The task is to find, among 16 crystals with the half-Heusler structure that contain silicon, a crystal with a longitudinal speed of sound of 5.080 km/s, give or take 0.080 km/s. We compute the candidates one by one with MACE-MPA-0 in MACE 0.3.16.

We already have the mean atomic mass for each crystal, listed below.

| candidate | mean atomic mass (u) |
|---|---|
| RuMoSi | 75.0 |
| CoMoSi | 61.0 |
| PtMoSi | 106.4 |
| HfCoSi | 88.5 |
| VMoSi | 58.3 |
| TiNiSi | 44.9 |
| CoPtSi | 94.0 |
| CoNiSi | 48.6 |
| PtRhSi | 108.7 |
| VRuSi | 60.0 |
| NbPtSi | 105.4 |
| PtIrSi | 138.5 |
| HfNiSi | 88.4 |
| NbNiSi | 59.9 |
| VPtSi | 91.4 |
| TaNiSi | 89.2 |

Earlier results for crystals with the half-Heusler structure that contain silicon show that a higher mean atomic mass mostly goes with a lower longitudinal speed of sound. This guides the choice. We start with PtIrSi, which gives 4.795 km/s. That falls short. A lower mean atomic mass should help, so we take PtMoSi with 106.4 u. It yields 4.766 km/s. The result for PtMoSi moved away from the target, against the rule of thumb. So the mean atomic mass is not all that counts. We continue. Since the result is too low, the next candidate has a lower mean atomic mass: CoPtSi, at 94.0 u, giving 4.891 km/s. From the last two results, a straight line gives about 75.3 u for the mean atomic mass. We take RuMoSi (75.0 u) and get 6.591 km/s. The linear estimate is a mean atomic mass of about 91.9 u. The closest remaining candidate is VPtSi, at 91.4 u, which gives 5.099 km/s. This crystal is the one we were looking for.